Finding a crystal with a set minimum direct gap among crystals that contain silicon

Out of 12 crystals that contain silicon, we want the one with a minimum direct gap of 4.708 eV within 0.200 eV. The minimum direct gap comes from AM05 calculations in SIESTA, done candidate by candidate. From earlier calculations we already know the mean nearest-neighbour distance of every candidate. Here they are:

```
candidate,mean nearest-neighbour distance (Å)
ZnSiN2 (R3m),1.783
SiGe3Sn2N8 (Cm),1.960
SiGe2SnO8 (P3m1),1.703
VCoSi (half-Heusler),2.324
Si3GeO8 (P3),1.638
Si3N4 (Fd-3m),1.811
Si3Sn (R3m),2.424
Mg2SiGeO6 (R3),1.863
ZrSiO4 (F-43m),1.690
LiInSi (half-Heusler),2.697
Si3GeO8 (R3m),1.629
SiGeSn2O8 (Pmmm),1.924
```

Among crystals that contain silicon, a larger mean nearest-neighbour distance mostly goes with a smaller minimum direct gap, according to earlier results. This tells us where to look first.

1. We begin with VCoSi and obtain 1.036 eV.
2. Since we fell short, we look for a smaller mean nearest-neighbour distance. Si3GeO8 (P3), at 1.638 Å, gives 4.635 eV.

That is close enough to 4.708 eV, and this crystal is the one we were after.